Using pressure to steer LaGa2Ni (Cmmm) toward a chosen density

We look for the pressure that brings the density of LaGa2Ni (Cmmm) to 7.737 g/cm³, within 0.040 g/cm³, calculating each setting with PBEsol in VASP. The settings available for the runs are 0, 3, 6 and 12 GPa, and no others.

First setting: 0 GPa. Result: 7.302 g/cm³.

Our value is too low, and pressure raises the density. The search therefore moves to 6 GPa, where we get 7.731 g/cm³. That is within the tolerance, and the search ends after two runs.